The question here is which of 12 crystals that contain copper has a maximum zone-centre phonon frequency without LO shift of 328.9 cm⁻¹, within 20.0 cm⁻¹, with the maximum zone-centre phonon frequency without LO shift calculated for one candidate at a time at the LDA level in the unnamed plane-wave code. The table below lists the volume per atom of each candidate, taken from earlier calculations.

```
candidate,structure,volume per atom (Å³)
Ga3InCu4O8,C2/m,11.188
Cu2O,Pn-3m,12.055
Ti2CuIr,P2_1/m,13.995
Al2NiCu,Cmmm,13.761
CuAu,P4/mmm,13.782
NiCu2Hg,P4/mmm,12.650
NiCu2,fluorite,12.540
NiCuPdSb,Pmmm,13.743
NiCu,P4/mmm,10.395
Cu4Pt,R-3m,11.939
AlCu,WC type,12.800
Cu3Ag3Sn2,Pmm2,15.562
```

Among crystals that contain copper, earlier results indicate that a larger volume per atom mostly goes together with a lower maximum zone-centre phonon frequency without LO shift, which served as a guide in selecting the next candidate.

Beginning with CuAu, one obtains a maximum zone-centre phonon frequency without LO shift of 210.7 cm⁻¹. As the result falls short of the target, the search turns to a crystal with a smaller volume per atom, namely AlCu (12.800 Å³), and obtains 321.3 cm⁻¹. This crystal is therefore the one that was sought, and the search ended there.